The aim is to find the strain along [001] under uniaxial stress at which LaSn3 (Cu3Au type) has a minimum optical phonon frequency of 34 cm⁻¹, within 1 cm⁻¹. Each run is a PET-MAD-S 1.6 calculation in UPET 0.3.1. Runs can only be done at 0, +0.75, +1.5 and +2.25 %.

The first setting is 0 %, and it gives 45 cm⁻¹. The result of the first run, taken at an end of the available settings, is too high. This leaves the settings on one side only. With +0.75 %, the calculation gives 42 cm⁻¹.

A straight line through the last two points crosses the target at about +2.75 %. Of the available settings, +2.25 % is nearest. It gives 34 cm⁻¹. That meets the target within the tolerance, so the search finishes with three runs.